To find a band gap of 2.58 eV, within 0.10 eV, among 13 crystals that contain zinc, I ran PBE calculations in GPAW for one candidate after another. Structural relaxation was carried out separately, with r2SCAN, prior to these calculations. For guidance, the table gives the known mean atomic mass of every candidate.

| candidate | structure | mean atomic mass (u) |
|---|---|---|
| MgZnTe2 | R-3m | 86 |
| Zn3Se2S | Cmc2_1 | 64 |
| Mg3ZnBe2Cd2S8 | P2 | 40 |
| Zn3Hg3Te5S | P3m1 | 122 |
| Zn2Al3InO8 | R-3m | 32 |
| MgZr2ZnO6 | Cm | 37 |
| ZnGa2Te4 | I-4 | 102 |
| ZnS | P4_2/mnm | 49 |
| ZnIn2TeSe3 | Cm | 94 |
| MgTi2ZnO6 | C2/c | 28 |
| ZnHgTeSe | P3m1 | 118 |
| Mg3ZnSeS3 | Cm | 39 |
| TiZnO3 | cubic perovskite | 32 |

For crystals that contain zinc, previous results indicate that the mean atomic mass and the band gap tend to move in opposite directions: where the mean atomic mass is higher, the band gap is mostly smaller. This informs the order of candidates.

Starting with Zn2Al3InO8, the result is 2.85 eV.

That is too high, so the next candidate should have a higher mean atomic mass: Mg3ZnSeS3, at 39 u. It gave 2.57 eV.

With this result, the crystal sought has been found, after two runs.